At which biaxial strain in the (001) plane does the birefringence of MgZnS2 (P-4m2) come to -0.0423, within 0.0010? This was determined from PBEsol calculations in VASP 6.6.1. Calculations can be carried out at -0.75, 0, +0.75 and +1.5 % only.

Starting at +1.5 %, the result is -0.0495. 0 % was taken next, giving -0.0345. This follows because the first run, made at an extreme setting, was too low, so only settings on one side were left.

A linear estimate from the last two runs puts the target at about +0.78 %. The closest setting available, +0.75 %, was used and gives -0.0419. With this, the tolerance is satisfied and the search was stopped.